NbSeS (single layer): finding the biaxial strain in its plane that gives the wanted mean nearest-neighbour distance

The question is at which biaxial strain in its plane the mean nearest-neighbour distance of NbSeS (single layer) reaches 2.522 Å, within 0.002 Å. I answered it with calculations using PBEsol in VASP. As for the grid, it covers -3, -1.5, 0, +1.5 and +3 % and nothing in between, since no other settings could be run.

First try: 0 %, which gives 2.500 Å.

Here the physics helps: stretching a crystal usually moves its atoms apart. With the current value too low, the search moves to +3 %, giving 2.523 Å. Close enough: the result is within tolerance, and two runs were needed in total.